For WMoTe2S2 (P-6m2), the biaxial strain in the (0001) plane is to be found at which the density comes to 7.636 g/cm³ ± 0.020 g/cm³. Each setting is calculated with rVV10 in the unnamed plane-wave code. Calculations are available only at the following settings: -1.6, -0.8, 0, +0.8 and +1.6 %.

At 0 %, the starting point, the calculation gives 7.462 g/cm³. So far the result is too low. It is known that stretching a crystal usually lowers its density. The search therefore continues with -0.8 %, and the calculation returns 7.550 g/cm³. From the last two results a linear estimate of -1.58 % follows. The nearest available setting to this is -1.6 %, which gives 7.642 g/cm³. This value satisfies the tolerance, so the protocol stops at this point.